The aim was to find the biaxial strain in the (001) plane at which the strain normal to the plane of Ca2CuCl2O2 (I4/mmm) came to −3.0 %, within 0.3 %. The runs used PET-OMAD-S in UPET 0.3.1. Only a fixed set of settings was available for the simulations: -2.4, -1.2, +1.2 and +2.4 %.

The initial run was made at −1.2 % and gave 2.0 %. With the current value too high, the search drew on a basic fact: a crystal that is stretched in a plane usually gets thinner across it. Following it, the next run was made at +2.4 % and gave −2.8 %. With that, the target of −3.0 % was met, and the search stopped.